The question is at which biaxial strain in the (001) plane the Fermi velocity of CuO (P4_2/mmc) reaches 3.155 ×10⁵ m/s, within 0.005 ×10⁵ m/s. I answered it with vdW-DF-cx calculations in SIESTA. You can't pick an arbitrary value here. Runs are possible only at -1.5, 0, +1.5 and +3 %.

The run at -1.5 % is the starting point, and it yields 3.057 ×10⁵ m/s. Since the opening run sat at an extreme of the available settings and fell short, there is only one direction left to go. The next choice is therefore 0 %, which gives 3.080 ×10⁵ m/s.

Right direction, not far enough yet. The run at +1.5 % gives 3.113 ×10⁵ m/s. A straight line through the last two runs reaches the target at about +3.4 %. The nearest available setting is +3 %, which gives 3.155 ×10⁵ m/s. That is within the tolerance, so the search stops here.